For GaInP2 (R3m), the thickness of a film with (11-20) faces is sought at which the ionisation energy amounts to 5.38 eV, with a tolerance of 0.01 eV. Calculations with LDA in GPAW with local orbitals serve to find it. The geometries had been obtained in advance by relaxation with r2SCAN. The settings open to calculation are restricted to 4, 6, 8 and 10 Å.

The first run, at 4 Å, gives 5.66 eV. The first run was made at the outermost setting available, and the value it gave lies above the target. Only settings on one side therefore remain, and the next run is made at 6 Å, which gives 5.50 eV.

Although the value moved towards the target, it did not reach it. The setting is therefore taken further, to 8 Å, which gives 5.45 eV. The change was in the right sense but insufficient. A run further on, at 10 Å, follows and yields 5.38 eV. The deviation from the target of 5.38 eV is within the tolerance, so the search stops here, after four runs in all.